To find, among 11 films with (110) faces, the one with a net spin moment per atom of 0.4 μB, within 0.1 μB, I calculated the candidates one by one using BLYP in SIESTA. The geometries come from an earlier relaxation with PBEsol, not from these calculations.

Each candidate's density of states near the Fermi level was already available from earlier calculations, and the table below lists them.

```
candidate       crystal structure                    film  DOS within 0.2 eV of the Fermi level (states/eV per atom)
MnCoNiPd(110)                Pmm2                   4.2 Å                                                      1.074
TiFeSb(110)          half-Heusler                   6.2 Å                                                      0.808
FeCoSi(110)                     –  8 Å, Fe at the surface                                                      0.876
FeCoPt2(110)                 Pmmm                   8.7 Å                                                      0.967
Fe3Si(110)                  Fm-3m                   5.9 Å                                                      0.901
AlFe2Co(110)               P4/mmm                   7.7 Å                                                      0.972
CoCuSi(110)                     –  8 Å, Cu at the surface                                                      0.757
FeCo2NiB2(110)               Fmm2                   3.6 Å                                                      0.957
MnFe3NiPt(110)               P4mm                   5.4 Å                                                      1.154
FeNi2Pt(110)                 Imma                   8.5 Å                                                      0.823
Mn2CoNi(110)               P4/mmm                   6.1 Å                                                      1.121
```

The choice was guided by earlier results for films with (110) faces, where those with a higher density of states near the Fermi level mostly also have a larger net spin moment per atom.

The first candidate was FeCoSi(110), with a net spin moment per atom of 1.0 μB. Since the result was above the target, I moved to TiFeSb(110), with a lower density of states near the Fermi level of 0.808 states/eV per atom, and got 0.3 μB. This is therefore the crystal the search was meant to find, reached after two runs.